Out of 10 crystals that contain gold, one with a density of states near the Fermi level of 0.331 states/eV per atom is sought, within 0.020 states/eV per atom. Each candidate is calculated in turn with revTPSS in VASP 6.6.1. The structures were relaxed with a different method, PBEsol, before these calculations. The table below gives the mean atomic mass of each candidate, known in advance.

| candidate | mean atomic mass (u) |
|---|---|
| AgAu4Pd (P-6m2) | 167.03 |
| FeCoAuPd (Pmmm) | 104.54 |
| AlNi6Au (P4/mmm) | 72.01 |
| Cu3AuSn4 (C2/m) | 107.81 |
| AgAu4Sn (P-6m2) | 169.08 |
| In2Au3Sb5 (R3m) | 142.94 |
| In2Au3Sb (C2/m) | 157.05 |
| AgAu4Sb (P-6m2) | 169.59 |
| AgAu2Sn (F-43m) | 155.13 |
| InAgAu2 (Pmm2) | 154.16 |

For crystals that contain gold, earlier results show that the density of states near the Fermi level is mostly lower where the mean atomic mass is higher. This helps in choosing which candidate to try.

In2Au3Sb5 is calculated first. The result is 0.578 states/eV per atom. That is too high, so the next candidate has a higher mean atomic mass: AgAu4Sb, with 169.59 u. It gives 0.294 states/eV per atom. The last two results, on a straight line, point to a mean atomic mass of about 166.12 u. Among those left, AgAu4Pd is closest with 167.03 u. Its result is 0.335 states/eV per atom. This crystal meets the target, which ends the search after three runs.